The aim is to find the biaxial strain in the (11-20) plane at which the minimum direct gap of VInC2 (R3m) reaches 1.103 eV, within 0.010 eV. This is determined from PBEsol calculations in GPAW. Results can be obtained for 0, +1.5, +3 and +4.5 %, and for no setting in between or beyond.

The first run, at +4.5 %, gives 0.910 eV.

Starting from an extreme setting gave a value that is too low. That leaves settings on one side only, and the next run, with +3 %, gives 1.097 eV.

This is within the tolerance, and the search ends here.